Finding a target density of states near the Fermi level among crystals of space group Pmma that contain tungsten

The task is to find a crystal with a density of states near the Fermi level of 0.572 states/eV per atom, within 0.020 states/eV per atom. There are 12 crystals of space group Pmma that contain tungsten to choose from. We calculate them one by one with r2SCAN in VASP. The volume per atom of every candidate is known from earlier calculations. Here they are.

```
candidate  volume per atom (Å³)
VWN2                      9.414
RhW                      14.684
CoW                      12.852
NbWAsC                   14.295
NbWCO                    11.091
IrW                      14.951
PtW                      15.307
LiW                      16.076
NbWCN                    10.524
ZrWN2                    11.118
WMoN2                    10.064
NbWPC                    13.154
```

The volume per atom helps us here. In earlier results for crystals of space group Pmma that contain tungsten, crystals with a larger volume per atom mostly also had a higher density of states near the Fermi level.

The first candidate is VWN2. Its density of states near the Fermi level comes out as 0.484 states/eV per atom. Too low. We need a larger volume per atom, so we take NbWCN (10.524 Å³). It gives 0.200 states/eV per atom. Against the rule of thumb, NbWCN takes us away from the target. The volume per atom is not the only factor. The search continues. Next comes PtW, chosen for its larger volume per atom of 15.307 Å³ because the last result was too low, and it yields 0.574 states/eV per atom. With this crystal the search is complete.